At which biaxial strain in the (11-20) plane does the mean nearest-neighbour distance of AlGaO3 (R3c) reach 1.886 Å, within 0.001 Å? Calculations with MACE-MPA-0 in MACE answer this. Only a discrete set of settings can be examined here, namely -2, -1, 0, +1 and +2 %.

The first run, at 0 %, gives 1.896 Å. It helps here to recall that stretching a crystal usually moves its atoms apart. The value obtained so far is too high, so the next run uses −2 %, on the side this indicates, and yields 1.876 Å. A linear estimate from the last two runs places the target near −1.0 %. We take the nearest available setting, −1 %, and obtain 1.886 Å. That is within the tolerance, and the search stops here.